**Adjustment of pressure to a target bulk modulus in GaAs (zinc blende)**

For GaAs (zinc blende), the pressure is sought at which the bulk modulus equals 84 GPa within a tolerance of 1 GPa. The calculations use PET-OMAD-S in UPET 0.3.1. At settings other than 0, 2, 4 and 6 GPa, no runs could be done.

The search begins at 2 GPa, where the result is 73 GPa. This value is too low. Since a single run does not indicate in which direction to proceed, a second run is made at 0 GPa. It gives 64 GPa. Drawing a straight line through the two most recent results gives an estimate of about 4.4 GPa. At the nearest available setting, 4 GPa, the value is 83 GPa. This result is close enough to the target of 84 GPa, so the search stops here, after three runs in total.